The task is to find the biaxial strain in the (10-10) plane at which the in-plane stress of InBAsP (P3m1) reaches −3.3 GPa, within 0.3 GPa. PBEsol calculations in VASP provide the answer. The setup permits calculations at -1.6, -0.8, +0.8 and +1.6 % and at no other settings.

We start at +1.6 % and obtain 2.9 GPa.

The current result is too high, and more stretching needs more tensile stress. The search therefore tries +0.8 % next and obtains 1.5 GPa.

From the last two runs, a linear estimate gives about −1.94 %. The closest setting is −1.6 %, and it gives −3.2 GPa.

That meets the target of −3.3 GPa within the tolerance, and the search stops.